**Searching crystals of space group Cm that contain nitrogen for one with a wanted density**

To find, among 11 crystals of space group Cm that contain nitrogen, the one with a density of 11.40 g/cm³, within 0.10 g/cm³, I calculated the candidates one by one using PBE in VASP.

The mean atomic mass was known beforehand for all candidates, and I have listed it in the table below.

| candidate | mean atomic mass (u) |
|---|---|
| YAl2Ga3N6 | 36 |
| Al3Ga4InN8 | 37 |
| ZrTi2V2N5 | 36 |
| WMo3N2 | 83 |
| Zr3Hf3N4O6 | 60 |
| YAl3In4N8 | 46 |
| Al6Ga2P7N | 33 |
| YSc3Al2N6 | 30 |
| Y3Sc2InN6 | 46 |
| ScAl2In3N6 | 44 |
| Y2ScAlN4 | 38 |

For crystals of space group Cm that contain nitrogen, earlier results show the mean atomic mass and density mostly rise together: where the mean atomic mass is higher, the density is mostly higher as well. That guided the choice.

The search began with YAl3In4N8, at 5.47 g/cm³. Being too low, the result pointed to a crystal with a higher mean atomic mass. That was WMo3N2, at 83 u, with a result of 11.34 g/cm³. That matches 11.40 g/cm³, so this crystal is the one the search was after.